## Looking for a target maximum zone-centre phonon frequency without LO shift among crystals of space group Imm2 that contain carbon

Here's the question. We have 13 crystals of space group Imm2 that contain carbon. Which one has a maximum zone-centre phonon frequency without LO shift of 747 cm⁻¹, within 7 cm⁻¹? We calculate the maximum zone-centre phonon frequency without LO shift with PET-OMat-S in UPET, one candidate at a time. The table below shows the mean nearest-neighbour distance for each candidate. We have these from earlier calculations.

```
candidate  mean nearest-neighbour distance (Å)
Ge2Sn5C3                                 2.306
Si4GeSnC4                                1.991
NbW3C4                                   2.203
Hf2TiCN2                                 2.218
HfSi2Ge2C                                2.193
GeSn5C4                                  2.258
TiTa3NbC5                                2.215
ZrHf4C2N3                                2.273
Ta2W2CN3                                 2.206
ZrNb2CN2                                 2.223
ZrMo2CN2                                 2.143
Si5GeC4                                  1.953
Hf2MoCN2                                 2.202
```

We look at earlier results for crystals of space group Imm2 that contain carbon. Those with a larger mean nearest-neighbour distance mostly show a lower maximum zone-centre phonon frequency without LO shift. So we choose with that in mind.

1. Start with ZrNb2CN2. It comes out at 625 cm⁻¹.
2. The value is too low, so we move to a smaller mean nearest-neighbour distance. We take Si4GeSnC4 (1.991 Å) and get 741 cm⁻¹.

That does it. The value for Si4GeSnC4 is 741 cm⁻¹, within range of 747 cm⁻¹.